Which of the crystals of three elements has the Debye temperature we want?

Using PET-OMat-S+D3(BJ) in UPET, I calculate the Debye temperature of 14 crystals of three elements one by one until one comes to 290.5 K, within 20.0 K. For each candidate I already have the mean atomic mass, shown in the table below.

```
candidate         structure  mean atomic mass (u)
Al4B3P7                  Cm                  25.5
TaNbBi2                  C2                 173.0
CsMgSb               P4/nmm                  93.0
MgZrN2                 R-3m                  35.9
Y2ZnS4               spinel                  53.1
Cu3SbS3                 R3c                  58.4
CaLiH3     cubic perovskite                  10.0
TlHO2                  Pa-3                  59.3
Mg2AsI                  R3m                  62.6
Cd6TeS5                P31m                  80.2
LuNiSb         half-Heusler                 118.5
ZnAl2Se4                I-4                  62.2
BeMoO4                F-43m                  28.2
Cd8Te7Se               Pmm2                 117.0
```

For crystals of three elements, a higher mean atomic mass has mostly gone with a lower Debye temperature in earlier results, and this guides my choice.

I begin the search with Cd8Te7Se and obtain 149.2 K.

Since the value is too low, I move to CsMgSb, whose mean atomic mass is lower at 93.0 u. The result is 168.4 K.

Too low. The next candidate should have a lower mean atomic mass, so I pick ZnAl2Se4 (62.2 u), which gives 292.3 K.

That fits 290.5 K within the tolerance, and the search ends after three runs.